A crystal with a chosen formation energy among crystals of space group P1

We search 10 crystals of space group P1 for a formation energy of -0.634 eV/atom, within 0.070 eV/atom, calculating one candidate at a time with r2SCAN in GPAW.

For every candidate, the mean atomic mass is known in advance:

| candidate | mean atomic mass (u) |
|---|---|
| YAlIn2N4 | 50.2 |
| Al4Cu4Te3SeS4 | 59.5 |
| Hg2GeSnBi3P | 156.3 |
| ZrSnTeS3 | 72.3 |
| CuInS2 | 60.6 |
| Na4MgZnSi2O8 | 22.9 |
| ZnCd5W2N8 | 69.2 |
| MgZnCdO3 | 41.7 |
| GaAlAs2 | 61.6 |
| Mg3Zn2Cd5Se4S6 | 63.7 |

For crystals of space group P1, previous calculations show a trend: the mean atomic mass and the formation energy mostly rise together. A higher mean atomic mass therefore suggests a higher formation energy. First comes YAlIn2N4, whose formation energy is -0.807 eV/atom. Too low. The next candidate should have a higher mean atomic mass, so we take Al4Cu4Te3SeS4 (59.5 u). Its result is -0.704 eV/atom. This result lies within the tolerance, which identifies the crystal being searched for.